### Finding the pressure that gives ScZnTlC2 (P-4m2) the lattice parameter c we want

Our task is to find the pressure at which ScZnTlC2 (P-4m2) has a lattice parameter c of 5.4490 Å, within 0.0200 Å. We shall do this by running PBE calculations in ABINIT. You cannot pick any setting you like, though. A run can be carried out at 0, 5, 10, 15 and 20 GPa only.

We begin at 0 GPa, which gives 5.6040 Å.

So far the value is too high. Since pressure usually shortens the lattice parameters, the next setting to try is 10 GPa, which gives 5.3432 Å.

A linear estimate from the last two runs points to about 5.9 GPa. The nearest setting we can use is 5 GPa, and it gives 5.4449 Å.

This lies within the tolerance, so the search is finished after three runs.